At what biaxial strain in the (110) plane does the mean nearest-neighbour distance of Ba2LuCu3O6 (P4/mmm) reach 2.0839 Å, to within 0.0009 Å? We answer this with calculations using PET-OMat-S in UPET 0.3.1. We are restricted to the settings -2, -1, 0, +1 and +2 %, and no other runs can be performed.

A first calculation at −1 % yields 2.0727 Å. At this stage the value is too low. It is known that stretching a crystal usually moves its atoms apart, and so the setting 0 % should bring the value closer to the target. The run gives 2.0815 Å. We are closer but not yet there, so we continue in the same direction to +1 %, where we find 2.0838 Å. That is close enough to 2.0839 Å to meet the tolerance, and the search is therefore finished.